Screening crystals of four elements for a chosen value of the net spin moment per atom

The task is to find, among 11 crystals of four elements, a crystal whose net spin moment per atom is 1.870 μB to within 0.070 μB. Candidates are computed one by one with PBEsol in Quantum ESPRESSO 7.5.

Earlier calculations give the following values of density of states near the Fermi level for the candidates.

```
candidate,DOS within 0.2 eV of the Fermi level (states/eV per atom)
Fe4Co2NiPt (Cmmm),1.003
La2HfCoO6 (P4/mmm),0.184
Sr2ZrVO6 (P4/mmm),0.282
Sr2ScRuO6 (C2/m),0.234
HfNb2CrC4 (R3m),0.448
TiMnZnPb (Pmm2),0.831
La2NiSiO6 (P4/mmm),0.164
Mn2CoIrGe2 (P-6m2),0.701
Fe2CoNi4Pd (Pmmm),0.624
Mn4Fe4CO (Pmmm),1.089
ZrCr2CN2 (I4mm),0.514
```

In earlier results for crystals of four elements, candidates with a higher density of states near the Fermi level have mostly had a larger net spin moment per atom, which points the search in a useful direction.

For the first candidate, ZrCr2CN2, the calculation gives 0.595 μB.

Since this falls short, we choose a candidate with a higher density of states near the Fermi level, namely Mn4Fe4CO (1.089 states/eV per atom). Its result is 1.873 μB.

Since the result lies within the tolerance, this is the crystal sought and no further candidates need checking.